Using PBE in GPAW, the strain along [100] under uniaxial stress was adjusted from run to run to bring the mean nearest-neighbour distance of SiSnC2 (P-4m2) to 1.992 Å, within 0.001 Å. The available settings are limited to -1.6, -0.8, 0, +0.8 and +1.6 %.

The first run, at 0 %, gives 1.997 Å. The current value is too high, and stretching a crystal usually moves its atoms apart. The search therefore continued with -0.8 %, which produced 1.992 Å. That lies close enough to 1.992 Å, and the search stops after two runs.